The question here: at what thickness of a film with (11-20) faces does the ionisation energy of CaBe2As2 (P-3m1) reach 4.295 eV, within 0.010 eV? We answer it with LDA calculations in GPAW. Only the settings 5.7, 7.6, 9.5 and 11.4 Å can actually be computed here.

A first run at 5.7 Å comes out at 4.380 eV.

We started at the edge of the range and landed too high. From here the search can only go one way, so we try 9.5 Å. This gives 4.178 eV.

Between 5.7 Å and 9.5 Å lies the answer, so we go to 7.6 Å next. The result is 4.293 eV.

This is within the tolerance, and no further runs are needed.